To find which of 12 crystals of two elements reaches a volume per atom of 13.490 Å³, to within 0.400 Å³, the candidates go through PBE calculations in GPAW 26.7.0 one at a time. The mean atomic mass of every candidate is already known and listed below.

```
candidate  structure  mean atomic mass (u)
PdAs2           Pa-3                  85.4
Si7C3           Imm2                  23.3
TaGe          I4_1md                 126.8
YP         rock salt                  59.9
In3Te4         Fd-3m                 122.1
HfB        rock salt                  94.7
TiH2          I4/mmm                  16.6
Mg5Al3          Amm2                  25.3
TaAl12          Im-3                  38.8
Al3Ni         I4/mmm                  34.9
AlFe3          Fm-3m                  48.6
SnC6          P6/mmm                  27.3
```

Among crystals of two elements, a higher mean atomic mass has mostly gone with a larger volume per atom in earlier results, and the search uses this to pick candidates.

The search starts with YP, whose volume per atom turns out to be 22.733 Å³. Since the result is too high, the search turns to TiH2, whose mean atomic mass is lower at 16.6 u. Its result is 7.177 Å³. A straight line through the last two results puts the target at a mean atomic mass of about 34.2 u. Of the crystals left, Al3Ni comes nearest, at 34.9 u, and gives 14.265 Å³. A straight-line estimate from the last two runs calls for a mean atomic mass of around 32.9 u. Next comes SnC6, the nearest remaining candidate at 27.3 u, which gives 17.224 Å³. Here the rule of thumb fails: SnC6 takes the result away from the target. Clearly the mean atomic mass is not the whole story, and the search goes on. Since the result is too high, the search turns to Si7C3, whose mean atomic mass is lower at 23.3 u. Its result is 13.740 Å³. This is the crystal the search was looking for, found after five runs.